The goal is a volume per atom of 20.5 Å³ for Ir5Sn7 (I4mm), give or take 0.1 Å³. The question is what biaxial strain in the (001) plane gets there. We use PBE calculations in VASP to find out. Runs were possible at a fixed set of settings only. These were -4.5, -3, -1.5 and 0 %.

The first run is at -4.5 %. It gives 19.4 Å³. The current value is too low. Here the physics helps, since stretching a crystal usually gives it more volume. The next setting is therefore -1.5 %. It gives 20.1 Å³.

A straight line through the last two runs hits the target at about +0.2 %. The nearest available setting is 0 %. It gives 20.5 Å³. That is within the tolerance, and the search ends.